**Finding the biaxial strain in the (0001) plane at which NbN (NiAs type) reaches a chosen strain normal to the plane**

Calculations with r2SCAN in the unnamed code are used to find out which biaxial strain in the (0001) plane brings the strain normal to the plane of NbN (NiAs type) to 1.0 %, to within 0.1 %. No settings other than -2.4, -1.2, +1.2 and +2.4 % can be used in the calculations.

The search starts at −1.2 %, where the result is 0.6 %.

The current result is too low. From physics it is known that a crystal that is stretched in a plane usually gets thinner across it. Following this, the next run used −2.4 % and gave 1.2 %. The search ends without a match. The results for −2.4 % and −1.2 % bracket the target of 1.0 %, but both are outside the tolerance, and there is no setting between them. The nearest result is 1.2 %, from −2.4 %. Drawing a straight line between the two results gives an estimate of about −2.0 % for the target.